Finding the biaxial strain in the (0001) plane that gives Al5GaP6 (P31m) a chosen volume per atom

The goal is to find the biaxial strain in the (0001) plane that gives Al5GaP6 (P31m) a volume per atom of 21.32 Å³, within 0.05 Å³. Calculations with GFN1-xTB in tblite are used for this. The set of possible settings is -1.6, -0.8, 0, +0.8 and +1.6 %, and no others can be run.

I started at 0 %. This gives 21.60 Å³. So far the result is too high. Since stretching a crystal usually gives it more volume, the next setting should be -1.6 %. The run with -1.6 % gives 21.07 Å³. A straight line through the last two runs reaches the target at about -0.85 %. The nearest available setting is -0.8 %. It gives 21.33 Å³. This value is close enough to 21.32 Å³. No further runs are needed.